Which of 14 crystals of space group I4mm has a maximum zone-centre phonon frequency without LO shift of 637.34 cm⁻¹, within 10.00 cm⁻¹? The maximum zone-centre phonon frequency without LO shift is calculated with PET-MAD-S 1.6 in UPET 0.3.1 for one candidate at a time.

The bulk modulus of each candidate is known from earlier calculations:

```
candidate   bulk modulus (GPa)
Zr4Hf3C2N5                 211
ZrHfNbN3                   225
ScIrSi3                    134
W2MoSi5Ge                  193
Zr3Hf4C3N4                 215
AlGaInAs3                   71
LaAl3Pt                     80
BaCu2AsP                    65
ZrHf2C2N                   213
Hf2NbC2N                   237
AlGaInSb3                   53
AlGaInP3                    81
AlGaInN3                   192
ZrHf2Nb2N5                 235
```

The choice relies on earlier results for crystals of space group I4mm: where the bulk modulus is higher, the maximum zone-centre phonon frequency without LO shift is mostly higher.

The first candidate is ScIrSi3, with a maximum zone-centre phonon frequency without LO shift of 478.25 cm⁻¹.

Below target. ZrHf2C2N, whose bulk modulus is higher at 213 GPa, gives 578.62 cm⁻¹.

The value is too low. Hf2NbC2N, with a higher bulk modulus of 237 GPa, comes next and gives 635.49 cm⁻¹.

This is the crystal that was sought. The search ends.